Goal: find the biaxial strain in the (001) plane at which the density of Sr2ZrSnO6 (I4/m) reaches 5.79 g/cm³, within 0.01 g/cm³. Calculations with PBEsol in VASP. The available settings are -0.75, 0, +0.75 and +1.5 %, and no others can be run.

Starting at 0 %: 5.91 g/cm³.

Current result: too high. Because stretching a crystal usually lowers its density, +1.5 % is the setting to try next. The run gives 5.79 g/cm³.

This is within tolerance of the target, so the search ends.